## The biaxial strain in the (100) plane at which K2ZrWO6 (P4/mmm) reaches a target density

We search for the biaxial strain in the (100) plane that sets the density of K2ZrWO6 (P4/mmm) to 5.66 g/cm³ within 0.01 g/cm³. Each run uses PET-MAD-S 1.6 in UPET. Calculations are available only at -2.4, -1.6, -0.8 and 0 %.

The initial setting is 0 %. It yields 5.59 g/cm³. The result to date is too low. The next step follows from the fact that stretching a crystal usually lowers its density. Setting -0.8 % gives 5.66 g/cm³. With this result inside the tolerance, the search stops.